## Dependence of the strain normal to the plane of AlGaAsP (Pmm2) on biaxial strain in the (010) plane

For AlGaAsP (Pmm2), the biaxial strain in the (010) plane is varied until the strain normal to the plane is within 0.200 % of −1.292 %. All runs use GFN1-xTB in tblite 0.8.0. No runs are provided outside the set -2.4, -1.2, +1.2 and +2.4 %.

At +1.2 %, the first calculation yields −0.755 %. Value so far: too high. Physically, a crystal that is stretched in a plane usually gets thinner across it. The search therefore moves to +2.4 %, with the result −1.386 %. The result matches −1.292 % within the tolerance. The search ends after two runs.